### The electron affinity across films that contain arsenic and the crystal closest to a target

Which of these 16 films that contain arsenic has an electron affinity of 3.63 eV, within 0.04 eV? We calculate the electron affinity one candidate at a time with MS2 in GPAW 26.7.0. The atoms sit where a prior PBE relaxation put them.

Earlier calculations give the band gap of each candidate. The table below lists them.

| candidate | crystal structure | film | band gap (eV) |
|---|---|---|---|
| AlAs(11-20) | wurtzite | 4.0 Å | 2.293 |
| GaAlAs2(11-20) | R3m | 8.1 Å | 1.340 |
| Al2AsP(11-20) | R3m | 17.9 Å | 1.344 |
| GaAs(110) | zinc blende | 12.2 Å | 1.109 |
| Ga2AsP(100) | Pmn2_1 | 5.9 Å | 1.163 |
| Al2GaAs2P(010) | Cm | 8.0 Å | 1.493 |
| In2SbAs(10-10) | – | 8 Å, Sb at the surface | 0.341 |
| CaGa2As2(11-20) | R-3m | 4.0 Å | 1.224 |
| Ga3SbAsP(11-20) | P3m1 | 6.2 Å | 0.437 |
| AlGa2SbAs2(100) | I-4m2 | 4.2 Å | 1.187 |
| Ga4As3P(010) | Cm | 6.0 Å | 0.482 |
| InAs(10-10) | – | 8 Å, As at the surface | 0.928 |
| GaInAs2(11-20) | R3m | 4.2 Å | 1.717 |
| GaInSbAs(11-20) | P3m1 | 6.6 Å | 0.805 |
| AlGa3As2P2(010) | Cm | 8.0 Å | 1.420 |
| AlInAs2(11-20) | R3m | 8.4 Å | 1.429 |

Among films that contain arsenic, a larger band gap has mostly gone with a smaller electron affinity in earlier results. That guides which candidate we try.

First up is Ga3SbAsP(11-20), which gives 4.75 eV. That is too high, so the next pick has a larger band gap: GaInAs2(11-20), at 1.717 eV. It gives 3.63 eV. The search stops with this crystal, since it is the one we were looking for.